The question here is at which biaxial strain in the (001) plane the strain normal to the plane of GaCuSe2 (I-42d) reaches −0.95 %, within 0.20 %. Calculations with PBEsol in CP2K 2026.2 answer it. Since the calculations can only be done at -1.6, -0.8, +0.8 and +1.6 %, the question really comes down to which of these settings gets closest.

The first run, at −1.6 %, gives 1.90 %.

The current result is too high, and a crystal that is stretched in a plane usually gets thinner across it. Putting those two together, the next setting to try was +0.8 %. It gave −0.96 %.

That is within the tolerance, so the search stops here.